We sought, among 14 films that contain tellurium, one with an electron affinity of 3.73 eV, within 0.04 eV. The electron affinity was calculated for one candidate at a time, using PBE0@PBE in GPAW 26.7.0. The crystal structures used here had previously been relaxed with r2SCAN. The band gap of each candidate, known from earlier calculations, is listed in the following table.

```
candidate           crystal structure    film  band gap (eV)
Cd2TeSe(11-20)                   P3m1   6.7 Å          3.084
ZnCdTe2(100)                   Pmn2_1   6.8 Å          3.389
ZnCd2Te2Se(010)                  Imm2   8.8 Å          2.577
Cs2TeI6(111)                    Fm-3m  13.4 Å          2.778
MgTe(110)                   rock salt  12.5 Å          1.957
Mg3Zn2CdTe6(10-10)               P31m  20.1 Å          3.150
Cs2TeCl6(111)                   Fm-3m  12.0 Å          4.236
CdTe(10-10)                  wurtzite  11.9 Å          2.591
Mg5Te3Se2(100)                   C2/m   4.6 Å          2.954
Cd2HgTe2S(010)                   Imm2   6.7 Å          2.403
ZrGeTe4(110)                   Cmc2_1   7.7 Å          1.644
SrTe(110)                   rock salt  11.9 Å          2.921
PbTe(110)                   rock salt  13.7 Å          1.919
Ge6TeSe5(010)                      Cm  17.8 Å          1.581
```

In earlier results for films that contain tellurium, those with a larger band gap were mostly found to have a smaller electron affinity, and the candidates were selected accordingly.

The first candidate, Cs2TeCl6(111), gives an electron affinity of 2.68 eV.

Next, Cs2TeI6(111) was chosen for its smaller band gap of 2.778 eV, since the previous value was too low. It yields 3.76 eV.

The search among crystals stopped here, with the sought crystal identified after two runs.